For Hf3Nb4C3N4 (Cm), which strain along [010] under uniaxial stress gives a density of 10.629 g/cm³ within 0.005 g/cm³? Calculations with PBEsol in VASP answer this. Results can be obtained only for -1, -0.5, 0, +0.5 and +1 %.

Start at +0.5 %. Result: 10.600 g/cm³.

Current result: too low. From physics, stretching a crystal usually lowers its density. So the search moves to -0.5 %. Result: 10.652 g/cm³.

The last two points, joined by a straight line, hit the target near -0.06 %. Next run: 0 %. Result: 10.628 g/cm³.

That meets the target of 10.629 g/cm³ within the tolerance. No further runs are needed.

Table of all runs, in the order performed:

| strain (%) | density (g/cm³) |
|---|---|
| 0.5 | 10.600 |
| -0.5 | 10.652 |
| 0 | 10.628 |